Finding a target shear modulus among crystals that contain gallium

The task is to find which of 13 crystals that contain gallium has a shear modulus of 46.5 GPa, within 3.0 GPa. We calculate the shear modulus for one candidate at a time with MACE-MPA-0 in MACE 0.3.16.

Earlier calculations give the formation energy for each of the candidates, as listed below.

| candidate | structure | formation energy (eV/atom) |
|---|---|---|
| YGaN2 | Cm | -0.92 |
| TiGaFeCo | F-43m | -0.45 |
| AlGaB2O6 | R-3 | -2.57 |
| GaInAg2O4 | C2/m | -1.26 |
| GaIn3Sb4 | Pmm2 | -0.13 |
| GdGa2InO6 | Cm | -2.24 |
| Sc2GaInO6 | Cm | -2.69 |
| Ga10SbAsP8 | Pm | -0.37 |
| AlGa2As2P | C2 | -0.43 |
| Ti4AlGa3 | Pmmm | -0.46 |
| ZnAl3GaCdO8 | P-1 | -2.32 |
| GaSbO4 | P3_121 | -1.57 |
| AlGa2As3 | Imm2 | -0.40 |

Among crystals that contain gallium, a higher formation energy mostly goes with a lower shear modulus, according to earlier results. That helps us decide which candidate to try.

The first candidate is GaInAg2O4, and its shear modulus comes out as 41.0 GPa. Since the result is too low, the next candidate should have a lower formation energy. We take GaSbO4 (-1.57 eV/atom) and get 12.3 GPa. The result for GaSbO4 breaks the rule of thumb, a reminder that the formation energy is not the only factor. The search continues. We are below the target. The next crystal, Sc2GaInO6, has a lower formation energy (-2.69 eV/atom) and gives 46.5 GPa. This crystal meets the target of 46.5 GPa within the tolerance, so we stop after three runs.